The strain along [100] under uniaxial stress that gives MnPtTe2 (Pmma) a chosen density

The task is to find a strain along [100] under uniaxial stress for MnPtTe2 (Pmma). At that strain along [100] under uniaxial stress, the density should be 10.073 g/cm³, within 0.008 g/cm³. Calculations with PBEsol in the unnamed plane-wave code answer this. The settings at which a calculation may be performed are restricted to -1, 0, +1 and +2 %.

At 0 %, the first run yields 10.175 g/cm³.

So far the result was too high. It is known that stretching a crystal usually lowers its density. That pointed to +2 % as the next setting. The run gave 10.072 g/cm³.

This is within the tolerance. The search ends here.